The task is to find the share of Hg replaced by Zn at which Hg4Te3S (Pmm2) has a transverse speed of sound of 1.42 km/s, within 0.03 km/s. Calculations with Stillinger-Weber in LAMMPS provide the answer. Only the settings 0, 25, 50 and 75 % are available for runs.

A first calculation at 0 % gives 1.37 km/s.

Since the first run sits at an end of the available range and falls short of the target, the search continues on the one side that is left. The next run uses 50 % and gives 1.66 km/s.

You now know the target lies between 0 % and 50 %. A run at 25 % gives 1.50 km/s.

None of the available settings works. The results for 0 % and 25 % enclose the target of 1.42 km/s, and both lie outside the tolerance. Of the two, 0 % comes closest with 1.37 km/s. A linear estimate places the target at about 10 %.